**Search for the biaxial strain in the (001) plane that gives ZrO2 (P4_2/nmc) the wanted density**

For ZrO2 (P4_2/nmc), the biaxial strain in the (001) plane was sought at which the calculated density equals 5.90 g/cm³ within 0.02 g/cm³. All runs used PBE in VASP 6.6.1. Only the settings 0, +1.2, +2.4 and +3.6 % were accessible in the calculations.

A value of 5.68 g/cm³ is obtained in the first run, at +2.4 %. So far the result is too low, and stretching a crystal usually lowers its density. The search therefore moves to +1.2 %, where the value is 5.79 g/cm³. From a straight line through the two most recent results, the target should be met at roughly 0.0 %. At 0 %, the nearest available setting, the result is 5.91 g/cm³. This lies within the tolerance, so the search ends here.